Picking out one of the crystals that contain zirconium by its effective electron mass

Out of 12 crystals that contain zirconium, which one has an effective electron mass of 0.884 mₑ within 0.020 mₑ? Candidates are calculated one at a time with PBE in GPAW 26.7.0 to answer this. Here are the values of minimum direct gap for the candidates, all from earlier calculations:

```
candidate,structure,minimum direct gap (eV)
ZrTiGe2O6,Fm-3m,1.661
Ca2ZrPbO6,P4/mmm,2.230
Ba3Zr2TiO9,P-3m1,2.695
ZrHfO4,P4/mmm,3.401
SrZrO3,Amm2,3.747
NaYZr2O6,Amm2,3.886
Ba3Zr2SnO9,P-3m1,4.050
Zr3HfO8,I-42m,4.262
SrZrO3,cubic perovskite,3.641
Zr3SiGe2O12,P2,4.534
Mg2ZrHfO6,I4/m,2.074
Zr2HfGeS8,C222,0.583
```

Since earlier results for crystals that contain zirconium show that a larger minimum direct gap mostly comes with a larger effective electron mass, that relation is used to decide which candidate to try. First up is NaYZr2O6, with a result of 0.495 mₑ. As the result lies below the target, the search continues with Zr3SiGe2O12, where the minimum direct gap is larger at 4.534 eV, and obtains 0.880 mₑ. This is the crystal we were looking for, so the search stops here.